The aim here is to find the biaxial strain in the (010) plane at which YScN2 (C2) has a mean nearest-neighbour distance of 2.276 Å, to within 0.002 Å, using r2SCAN in VASP. The choice is restricted to the settings -2, -1, 0, +1 and +2 %, since runs are possible at these values only.

Our first run is at 0 % and gives 2.294 Å. It is well established that stretching a crystal usually moves its atoms apart. With the current value too high, the sensible next choice is -1 %, and it yields 2.286 Å. A linear estimate from the last two results puts the target near -2.3 %. We therefore run at -2 %, the closest available setting, and obtain 2.275 Å. Since this lies within the tolerance, no further runs are needed.